At which biaxial strain in the (100) plane does the mean nearest-neighbour distance of Mg5In2 (C2/m) reach 2.972 Å, within 0.002 Å? We answer this with PBEsol calculations in VASP 6.6.1. The accessible settings are restricted to 0, +1, +2 and +3 %.

At 0 %, the result is 2.944 Å.
With the value too low, the next step follows from physics: stretching a crystal usually moves its atoms apart. Hence +1 %, giving 2.960 Å.
A straight line through the last two runs reaches the target at about +1.8 %. The nearest available setting, +2 %, gives 2.971 Å.
With this result within tolerance, the search for 2.972 Å ends.